**Matching a required electron affinity within single layers**

Among 11 single layers, a crystal with an electron affinity of 1.98 eV (tolerance 0.10 eV) is sought. Candidates are calculated one after the other with HSE06@PBE using GPAW 26.7.0. Structural relaxation was carried out in advance with rev-vdW-DF2.

In the following table, the band gap known from earlier calculations is shown for each candidate.

```
candidate,band gap (eV)
PbSeO3,4.9
BP,1.4
CdPTe3,1.4
SnAsSe3,1.0
PtSnSe4,1.8
WCl2O2,3.3
ZrSe2,1.3
InB2N3,4.3
PbIF,3.1
CdH2O2,3.9
SnBiSbTe4,0.9
```

For single layers, a smaller electron affinity has mostly been found together with a larger band gap in earlier results, and candidates are chosen on this basis.

The first crystal calculated is PtSnSe4, with an electron affinity of 4.22 eV.

The value exceeds the target. Next, InB2N3 is chosen for its larger band gap (4.3 eV), and 1.73 eV is obtained.

By a straight line through the last two points, the target lies near a band gap of 4.0 eV. CdH2O2, with 3.9 eV, comes closest and gives 1.90 eV.

This is the crystal that was sought, and the search ends after three runs.